# The longitudinal speed of sound across crystals of three elements and the search for a desired value

To identify, among 11 crystals of three elements, a crystal with a longitudinal speed of sound of 5.929 km/s to within 0.100 km/s, PET-MAD-S 1.6 calculations in UPET are carried out for one candidate after another.

For each candidate the volume per atom has been computed before, and the results are set out here.

| candidate | structure | volume per atom (Å³) |
|---|---|---|
| ScAlP2 | P-4m2 | 23.34 |
| YMgAg | P-62m | 23.25 |
| V3W2C5 | I-4m2 | 12.01 |
| HgZnTe2 | P6_3mc | 31.91 |
| Ge3Se2S | P-3m1 | 21.58 |
| Al4RuOs | P2_1/c | 13.92 |
| GaIn2N3 | P3m1 | 14.18 |
| NaAgCl2 | P4/mmm | 21.81 |
| InBP2 | R3m | 18.16 |
| Cd2P2O7 | C2/m | 12.46 |
| TaRuP2 | Pmm2 | 14.59 |

The choice is guided by earlier results for crystals of three elements, in which the longitudinal speed of sound is mostly lower where the volume per atom is larger.

For Cd2P2O7, the first crystal calculated, the longitudinal speed of sound is 6.051 km/s. The value lies above the target, and Al4RuOs, whose volume per atom of 13.92 Å³ is larger, is tried next. The result is 6.188 km/s. The result for Al4RuOs has moved away from the target, contrary to the rule of thumb, so the volume per atom is evidently not all that matters. The search continues nonetheless. To lower the result, a candidate with a larger volume per atom is needed, and TaRuP2 (14.59 Å³) is calculated next, giving 5.756 km/s. This is too low, so a crystal with a smaller volume per atom is taken next: GaIn2N3, whose volume per atom is 14.18 Å³. It gives 5.968 km/s. The target of 5.929 km/s is matched to within the tolerance, and the search among the crystals stops here.